Calculations with SevenNet-l3i5 in SevenNet are performed on one candidate at a time to find which of 13 crystals of space group P4_2/mnm has a mean nearest-neighbour distance of 1.9975 Å, within 0.0200 Å.

Each candidate's mean atomic mass, already known, is given in the table below.

| candidate | mean atomic mass (u) |
|---|---|
| VO2 | 28 |
| Al3Co | 35 |
| LuCo4P2 | 68 |
| Ta2CuO6 | 58 |
| Zn3Co | 64 |
| In3Ru | 111 |
| Na3AuO3 | 45 |
| MgBi2O6 | 60 |
| Ta2ZnO6 | 58 |
| ZnSe | 72 |
| NiF2 | 32 |
| HfO2 | 70 |
| Ta2CdO6 | 63 |

Earlier results indicate that, within crystals of space group P4_2/mnm, the mean nearest-neighbour distance mostly rises with the mean atomic mass: those with a higher mean atomic mass have a larger mean nearest-neighbour distance. The search was directed on this basis.

The first candidate is Ta2CdO6, for which a mean nearest-neighbour distance of 2.0333 Å is obtained. This result is too high, so a crystal with a lower mean atomic mass is taken next: Ta2CuO6, with a mean atomic mass of 58 u. It gives 2.0060 Å. The target of 1.9975 Å is reached within the tolerance, and the search was completed after two runs with this crystal.